### The share of S replaced by Cl at which TaWS4 (sheet) reaches a target density of states near the Fermi level

The question here is which share of S replaced by Cl sets the density of states near the Fermi level of TaWS4 (sheet) to 0.401 states/eV per atom, within 0.007 states/eV per atom, and we answer it with PBE calculations in SIESTA. Only the settings 0, 4.17, 6.25 and 12.5 % are open to calculation.

Our first run uses 12.5 % and returns 0.261 states/eV per atom. A first result below the target at the outermost setting leaves only one direction open. The search therefore turns to 6.25 % and finds 0.334 states/eV per atom.

Drawing a straight line through the last two results, we expect the target at about 0.5 %. The nearest setting, 0 %, yields 0.403 states/eV per atom. The value falls within the tolerance, and the search concludes here.